Searching crystals of space group P-6m2 that contain sulfur for a wanted maximum zone-centre phonon frequency without LO shift

Among 10 crystals of space group P-6m2 that contain sulfur, we look for one whose maximum zone-centre phonon frequency without LO shift comes to 399 cm⁻¹, with a tolerance of 10 cm⁻¹. We compute the maximum zone-centre phonon frequency without LO shift candidate by candidate, using PET-OMAD-S in UPET 0.3.1.

The table below lists the mean nearest-neighbour distance for each candidate, taken from earlier calculations.

| candidate | mean nearest-neighbour distance (Å) |
|---|---|
| LuTaS2 | 2.51 |
| Cs2GeCS | 2.67 |
| Ti2P4S | 2.35 |
| Na2ZrWS4 | 2.57 |
| ScTaS2 | 2.48 |
| Nb4PC2S | 2.29 |
| Ba2Ag2CS | 2.68 |
| Sc2ZrS2N2 | 2.34 |
| AlGaIn2S6 | 2.43 |
| Al4PS3N | 2.31 |

Earlier results for crystals of space group P-6m2 that contain sulfur show that those with a larger mean nearest-neighbour distance mostly have a lower maximum zone-centre phonon frequency without LO shift. I use this to guide the choice.

1. Our first calculation treats Ti2P4S and gives a maximum zone-centre phonon frequency without LO shift of 489 cm⁻¹.
2. Since the last value is too high, the next candidate is AlGaIn2S6, with a larger mean nearest-neighbour distance of 2.43 Å. We obtain 444 cm⁻¹.
3. A linear estimate from the last two results points to a mean nearest-neighbour distance of about 2.51 Å. LuTaS2 comes closest among those left, with 2.51 Å, and gives 395 cm⁻¹.

The search stops here, after three runs, because this crystal meets the target closely enough.